Using VASP with PBEsol, I searched for the share of O replaced by S at which the density of W2MoO9 (Cmmm) comes to 3.900 g/cm³, within 0.030 g/cm³. Calculations were possible at 0, 33.3, 66.7, 88.9 and 100 %, and at no other settings.

The first calculation, at 66.7 %, gives 4.309 g/cm³.

That's too high, and one run doesn't show which way to go, so the next is at 33.3 %. It gives 4.992 g/cm³.

The last two runs, joined by a straight line, hit the target at roughly 87 %. 88.9 % is the nearest setting I can use, and it gives 3.901 g/cm³.

Close enough to the target of 3.900 g/cm³. Done after three runs.